We search 11 crystals that contain lead for a bulk modulus of 78.5 GPa, allowing a deviation of 5.0 GPa. The calculations, one candidate at a time, use SevenNet-0 in SevenNet 0.13.0.

The table below lists the volume per atom of every candidate, taken from earlier calculations.

| candidate | volume per atom (Å³) |
|---|---|
| MgPbB4C4 (P2/m) | 11.60 |
| CdSi2PbO7 (C2) | 13.06 |
| Pb6Se5O (C2/m) | 28.65 |
| Pb4SeS3 (Pm-3m) | 27.85 |
| Ba2Nb3PbO9 (P4/mmm) | 14.17 |
| YGaPb (P-62m) | 25.12 |
| BaSn2PbO6 (Pmm2) | 14.54 |
| Ca3PbF8 (Pm-3m) | 14.86 |
| Mn4Co8Pb3Sb (Pm-3m) | 14.00 |
| CdRh2GePb2 (Fmm2) | 20.70 |
| BaRu2PbO6 (Imm2) | 13.14 |

For crystals that contain lead, earlier results suggest that a larger volume per atom mostly goes with a lower bulk modulus. This trend helps us decide which candidate to try next. Our first choice is CdSi2PbO7. Its bulk modulus is 117.8 GPa. Since we are above the target, the next candidate should have a larger volume per atom. We choose CdRh2GePb2, whose volume per atom is 20.70 Å³, and get 78.9 GPa. This matches the target of 78.5 GPa, so the search stops after two runs.